Search among 16 crystals that contain strontium for a mean nearest-neighbour distance of 2.66 Å, tolerance 0.04 Å. Method: PET-MAD-S 1.6 in UPET 0.3.1, one candidate per run.

The search starts from the known mean atomic mass of each crystal, listed here.

```
candidate,mean atomic mass (u)
Sr2Ag2BiAs (P-6m2),112.48
SrSi2 (P4_332),47.93
BaSrTa2O6 (Amm2),68.28
SrCu2O3 (Cmmm),43.78
Sr2N (R-3m),63.08
CsRbSr2Cl6 (Amm2),60.63
SrMgSe2 (R-3m),67.47
Sr2ZrTiO6 (Fm-3m),41.03
SrPd2Ge2 (I4/mmm),89.14
Sr2MgWO6 (P4/mbm),47.94
BaSrPb6 (Fm-3m),183.52
SrPbCl4 (R-3m),72.77
SrZrBi2 (R-3m),149.20
SrTaNb2O6 (Amm2),55.04
Ba3SrTa2O9 (P-3m1),67.03
SrZn5 (P6/mmm),69.09
```

Guide for the choice: among crystals that contain strontium, a higher mean atomic mass has mostly come with a larger mean nearest-neighbour distance in earlier results.

The first run is on BaSrTa2O6. It gives 2.17 Å.

The result is below target. We move to a higher mean atomic mass and pick Sr2Ag2BiAs (112.48 u). Result: 2.95 Å.

A straight line through the last two results puts the target at a mean atomic mass of about 96.05 u. Of those left, SrPd2Ge2 comes nearest (89.14 u). It gives 2.69 Å.

The target was 2.66 Å. This crystal meets it, so the search stops.